### Matching the density of Ti3NbSi2Ge2 (Pmmm) to a target value through the pressure

At which pressure does the density of Ti3NbSi2Ge2 (Pmmm) come to 6.13 g/cm³, within 0.03 g/cm³? This is determined with PBEsol in GPAW. No settings other than 0, 4, 8 and 16 GPa were considered in the runs.

The first calculation, at 16 GPa, results in 6.59 g/cm³.

It is known that pressure raises the density. As the current value is too high, 4 GPa is run next and gives 6.14 g/cm³. With this, the tolerance is satisfied. In total, two runs were made.